Adjusting the strain along [11-20] under uniaxial stress to obtain a target minimum direct gap for AlN (NiAs type)

To locate the strain along [11-20] under uniaxial stress giving a minimum direct gap of 6.397 eV (within 0.010 eV) for AlN (NiAs type), a series of HSEsol calculations was run in VASP. Structural relaxation had been carried out beforehand with PBEsol, and those structures were used without change. The grid of settings comprised -0.75, 0, +0.75 and +1.5 % only.

Starting at 0 %, we obtained 6.566 eV. As the first result lay above the target and its dependence on the setting was not yet known, the next run was made at −0.75 %. This gave 6.602 eV.

The last step had moved in the wrong direction, so the next run was made on the other side, at +0.75 %. It gave 6.482 eV. The straight line through the previous two runs crossed the target at about +1.81 %. At +1.5 %, the setting nearest to this, the value was 6.395 eV. This was within the tolerance, and the search ended.